## Biaxial strain in the (111) plane as a means of setting the in-plane stress of SiO2 (Fd-3m)

Calculations with PET-OMAD-S+D3(BJ) in UPET are used to locate the biaxial strain in the (111) plane at which the in-plane stress of SiO2 (Fd-3m) reaches -2.871 GPa to within 0.300 GPa. Runs are limited to -1, -0.5, +0.5 and +1 %, and no intermediate settings are available.

The first run, at +1 %, gives 2.702 GPa. Physically, more stretching needs more tensile stress. As the value so far is too high, the next run was made with +0.5 %, which yields 1.362 GPa.

A linear estimate from the last two results places the target near -1.08 %. We therefore run at -1 %, the closest available setting, and obtain -2.760 GPa. The target value is thus reached within the tolerance, and the search ends at this point.

The runs described above are listed in the table below in the order in which they were carried out.

| strain (%) | in-plane stress (GPa) |
|---|---|
| 1 | 2.702 |
| 0.5 | 1.362 |
| -1 | -2.760 |